Task: find the pressure at which the change in volume per atom of Al2CoNi (P4/mmm) reaches -1.2 %, within 0.2 %. We answer this with EAM calculations in LAMMPS 22 Jul 2025. The available settings are 1.5, 3, 4.5 and 6 GPa. No other values can be used.

At 1.5 GPa, the first run gives -0.9 %. The first setting was at the edge of the range. Its result is too high. The remaining settings all lie on one side of it. Next comes 4.5 GPa, which gives -2.6 %. Between 1.5 GPa and 4.5 GPa the target must be crossed. So the next run is at 3 GPa. This gives -1.8 %. The closest result is -0.9 %, from 1.5 GPa. It is still outside the tolerance. The target -1.2 % lies between the results for the neighbours 1.5 GPa and 3 GPa. A straight line between these results crosses the target at about 2.0 GPa.